Which of 10 crystals of space group P6_3mc has a volume per atom of 16.498 Å³, to within 0.400 Å³? Calculations with WC in SIESTA 5.4.2, one candidate at a time, answer this. We already have the mean atomic mass for all the candidates. It is given in the table below.

| candidate | mean atomic mass (u) |
|---|---|
| Zn3SeS2 | 57 |
| TiSiC2 | 25 |
| NbGaC2 | 47 |
| AlGa2N3 | 35 |
| CdS | 72 |
| TiAlWC | 68 |
| HfSiC2 | 58 |
| SnC | 65 |
| NbAlWC | 79 |
| ZrSiC2 | 36 |

Among crystals of space group P6_3mc, a higher mean atomic mass has mostly gone with a larger volume per atom in earlier results. We use this to choose the next candidate. We start with HfSiC2, which gives 13.165 Å³. Too low, then, so we look for a higher mean atomic mass and pick CdS (72 u). The result is 25.098 Å³. From a straight line through the last two results, the mean atomic mass we want is about 62 u. The nearest remaining candidate is SnC (65 u), giving 16.361 Å³. This is the crystal we were looking for, so the search ends here.